The question for TaNiSi (half-Heusler) is at which thickness of a film with (110) faces its mean nearest-neighbour distance reaches 2.3614 Å, within 0.0006 Å. We answer it with PBEsol calculations in Quantum ESPRESSO 7.5. We can run the calculations at 4, 6, 7.9 and 9.9 Å and at no other settings.

Starting point: 7.9 Å, which gives 2.3712 Å.

That is too high, and one run does not show which way to move, so the second run goes at 4 Å. It gives 2.3614 Å.

Good enough: it is inside the tolerance band around 2.3614 Å, so no further runs are needed.